Which of the crystals that contain zinc meets a target band gap

The aim is to find, among 15 crystals that contain zinc, one with a band gap of 3.47 eV, within 0.08 eV. Candidates are calculated one by one with WC in FLEUR. The geometries used here were relaxed with r2SCAN in an earlier step. Known mean atomic masses of the candidates:

```json
[
  {"candidate": "SrZn2N2 (P-3m1)", "mean atomic mass (u)": 49.28},
  {"candidate": "MgZnO2 (P-4m2)", "mean atomic mass (u)": 30.42},
  {"candidate": "ZrZn2 (cubic Laves)", "mean atomic mass (u)": 73.99},
  {"candidate": "ZnAlSbTe (R3m)", "mean atomic mass (u)": 85.43},
  {"candidate": "TiZnN2 (P3m1)", "mean atomic mass (u)": 35.32},
  {"candidate": "Zn2Ge2AsP3 (C2)", "mean atomic mass (u)": 55.48},
  {"candidate": "NbZn2 (cubic Laves)", "mean atomic mass (u)": 74.56},
  {"candidate": "CaZnO2 (P-4m2)", "mean atomic mass (u)": 34.36},
  {"candidate": "ZnS (wurtzite)", "mean atomic mass (u)": 48.72},
  {"candidate": "MgZn3O4 (Cmmm)", "mean atomic mass (u)": 35.56},
  {"candidate": "MgZnAg (Cmcm)", "mean atomic mass (u)": 65.85},
  {"candidate": "ZnCu2PbS4 (I-42m)", "mean atomic mass (u)": 65.99},
  {"candidate": "MgSc4ZnO8 (F-43m)", "mean atomic mass (u)": 28.39},
  {"candidate": "Zn4TeSe3 (Pm-3m)", "mean atomic mass (u)": 78.25},
  {"candidate": "NaZnAs (half-Heusler)", "mean atomic mass (u)": 54.43}
]
```

The choice draws on earlier results for crystals that contain zinc: there, a higher mean atomic mass usually comes with a smaller band gap.

The first run, on SrZn2N2, yields 0.48 eV.

This is too low, so the next candidate has a lower mean atomic mass: MgZnO2, at 30.42 u. It gives 1.90 eV.

Since the result lies below the target, MgSc4ZnO8 comes next, with a lower mean atomic mass of 28.39 u. Its value is 3.51 eV.

With this result, the crystal sought is found after three runs.